Which value of the biaxial strain in the (001) plane gives NbP (I4_1md) the required volume per atom

We want the biaxial strain in the (001) plane that brings the volume per atom of NbP (I4_1md) to 16.42 Å³, with a tolerance of 0.02 Å³. To find it, we run calculations with PBE in CP2K at several settings. For this exercise, a calculation can be done at -0.8, 0, +0.8 and +1.6 %, but not in between or beyond these values.

The first run, at 0 %, gives 16.14 Å³. The value so far is too low. Since stretching a crystal usually gives it more volume, the next setting should be +1.6 %. It gives 16.43 Å³.

The result falls within the tolerance, so the search is finished after two runs. If we interpolate between the runs, the value 16.42 Å³ itself lies at about +1.545 %.